Finding the biaxial strain in the (10-10) plane that gives ScZrInC (P-6m2) the wanted density

For ScZrInC (P-6m2), I look for the biaxial strain in the (10-10) plane that brings the density to 6.23 g/cm³, with a tolerance of 0.02 g/cm³. Each run is a PBEsol calculation in VASP 6.6.1. I can only run the calculation at the following settings: -3, -2, -1 and 0 %.

I begin at 0 %, which gives 6.08 g/cm³.

My result is too low at this point. Since stretching a crystal usually lowers its density, the next setting should be -1 %. It gives 6.17 g/cm³.

A straight line through the last two runs reaches the target at about -1.7 %. The nearest setting available is -2 %, which gives 6.26 g/cm³.

Neither -2 % nor -1 % gives a result within the tolerance, although the target of 6.23 g/cm³ lies between them and no setting is available in between. The closest is -2 % with 6.26 g/cm³. Interpolating linearly, I estimate that the target is reached at about -1.7 %.